Here 12 crystals of three elements are searched for a Debye temperature of 782 K, within 10 K. WC runs in SIESTA take them one after another. The mean atomic mass is already known for every candidate:

| candidate | mean atomic mass (u) |
|---|---|
| ZrZnCu2 (Heusler) | 71 |
| ZnCd3Te4 (P-43m) | 114 |
| MgCdO2 (P-4m2) | 42 |
| ZnSiAs2 (I-42d) | 61 |
| ZnSnS2 (R-3m) | 62 |
| InAlSb2 (I-42d) | 96 |
| NbFeSb (half-Heusler) | 90 |
| In2BiAs (P-4m2) | 128 |
| Zn3PbTe4 (P-43m) | 114 |
| Cd3PbTe4 (P-43m) | 132 |
| Sr2AsBr (R-3m) | 83 |
| Sc2GaN3 (I4/mmm) | 34 |

Among crystals of three elements, those with a higher mean atomic mass mostly have a lower Debye temperature, according to earlier results. The choice follows that.

Starting with ZnSnS2 gives 292 K.

Below target, so Sc2GaN3 is chosen for its lower mean atomic mass of 34 u. It yields 788 K.

With this result, the crystal sought is identified.